**Finding a crystal with a set net spin moment per atom among films with (010) faces**

The task is to find, among 9 films with (010) faces, a crystal whose net spin moment per atom is 1.71 μB to within 0.08 μB. Each candidate is calculated separately using SIESTA with LDA. Before choosing, I collected the density of states near the Fermi level of each candidate from earlier calculations, as shown in the following table.

| candidate | crystal structure | film | DOS within 0.2 eV of the Fermi level (states/eV per atom) |
|---|---|---|---|
| Fe2Co3W(010) | – | 12 Å, W at the surface | 1.321 |
| TiVO4(010) | Cmmm | 9.7 Å | 0.366 |
| Li2CuO2(010) | Immm | 3.6 Å | 0.131 |
| MnFe2Co3(010) | – | 12 Å, Mn at the surface | 1.210 |
| V3Mo3S2O10(010) | – | 10 Å, S at the surface | 0.818 |
| FeCo(010) | – | 12 Å, Fe at the surface | 1.086 |
| FeCoNi(010) | Imm2 | 3.5 Å | 1.574 |
| Fe2Co3Mo(010) | – | 12 Å, Mo at the surface | 1.372 |
| FeNiPd(010) | Imm2 | 8.8 Å | 1.057 |

Earlier results for films with (010) faces indicate that the net spin moment per atom tends to be larger when the density of states near the Fermi level is higher, so I chose candidates with this in mind. I started with Li2CuO2(010). Its net spin moment per atom comes out as 0.19 μB. The value is too low. So the next pick is FeNiPd(010), whose density of states near the Fermi level is higher, at 1.057 states/eV per atom. It gives 1.29 μB. From a linear estimate over the last two runs, the density of states near the Fermi level should be about 1.411 states/eV per atom. The closest remaining candidate is Fe2Co3Mo(010) at 1.372 states/eV per atom, which gives 1.35 μB. Since the result is too low, I moved to FeCoNi(010), whose density of states near the Fermi level is higher at 1.574 states/eV per atom. The result is 1.69 μB. This crystal meets the target of 1.71 μB, and I stopped the search here.